We have 15 crystals with the Heusler structure that contain iron. We want one whose elastic constant C11 is 317 GPa, give or take 9 GPa. Candidates are calculated one by one with PBEsol in VASP 6.6.1. From earlier calculations we have the formation energy of all candidates. The table lists them.

| candidate | formation energy (eV/atom) |
|---|---|
| MnFe2Si | -0.42 |
| HfVFe2 | -0.19 |
| VAlFe2 | -0.48 |
| AlFe2W | -0.25 |
| Fe2ReSi | -0.12 |
| VFe2Sn | -0.08 |
| FeRu2Pb | 0.41 |
| ZrFe2Sn | -0.32 |
| TaAlFe2 | -0.50 |
| TiTaFe2 | -0.33 |
| ScTaFe2 | -0.24 |
| VGaFe2 | -0.38 |
| FeCoPt2 | 0.04 |
| AlFe2Mo | -0.22 |
| VInFe2 | 0.03 |

Earlier work on crystals with the Heusler structure that contain iron helps here. In those crystals, the elastic constant C11 mostly falls as the formation energy rises. So we pick candidates accordingly. First up is ScTaFe2, with a result of 374 GPa. A higher formation energy should bring the value down. So we try VFe2Sn, at -0.08 eV/atom. The result is 211 GPa. A straight line through the last two results puts the target at a formation energy of about -0.18 eV/atom. Of the candidates left, HfVFe2 comes nearest, at -0.19 eV/atom, and it gave 314 GPa. That matches 317 GPa. The search ends after three runs.